Which of 12 crystals of space group P4/mmm has a density of 9.63 g/cm³, within 0.20 g/cm³? The density is calculated with PET-OMat-S in UPET, one candidate at a time. The table below lists the candidates with their mean atomic mass, which is already known.

```
candidate     mean atomic mass (u)
BaZrFe2O6                    43.62
TiTa                        114.41
PtRu                        148.07
GaTlAs2                     105.99
TaVRu2                      108.51
Ga5PtW2                     113.92
Al3Ni2Rh                     50.21
Ti2InW                       98.60
TiTaC2                       63.21
Sn2Pb2TeSe2S                121.18
ScRu2BiO6                    55.21
Zn4As2S                      63.35
```

Among crystals of space group P4/mmm, a higher mean atomic mass mostly goes with a higher density, according to earlier results. This helps us choose the next candidate.

We start with PtRu. The calculation gives 16.79 g/cm³. Too high. We therefore choose TiTaC2, whose mean atomic mass is lower (63.21 u), and find 9.77 g/cm³. Since this crystal meets the target, the search is finished after two runs.